# Searching among crystals that contain magnesium for a given elastic constant C33

Worked exercise: from a list of 12 crystals that contain magnesium, identify one with an elastic constant C33 of 54 GPa, give or take 7 GPa. The calculations use PBEsol in the unnamed plane-wave code and are done one by one.

From earlier calculations, the formation energy of each candidate is already known, as listed below.

```
candidate	structure	formation energy (eV/atom)
MgTe	NiAs type	-0.84
MgSn2Bi2	R-3m	-0.04
MgZnO2	P3m1	-2.06
Mg3In2	R-3m	-0.03
Mg2Cd2TeSe3	R3m	-0.79
Mg2HfSiO6	R3	-2.96
Mg2Zn2CdTe5	I-4m2	-0.55
MgCd4Te5	R3m	-0.47
MgZnSiGeP4	I-4	-0.29
MgCd5Se3S3	P3m1	-0.71
LiMgSb	P4/nmm	-0.52
MgTiO3	R3c	-3.02
```

Earlier results for crystals that contain magnesium show that those with a higher formation energy mostly have a lower elastic constant C33. We use this to guide the choice. We begin with MgCd5Se3S3, and its elastic constant C33 is found to be 88 GPa. To bring the value down, we move to MgSn2Bi2, whose formation energy of −0.04 eV/atom is higher. Its result is 52 GPa. This crystal is therefore the one we wanted, found after two runs.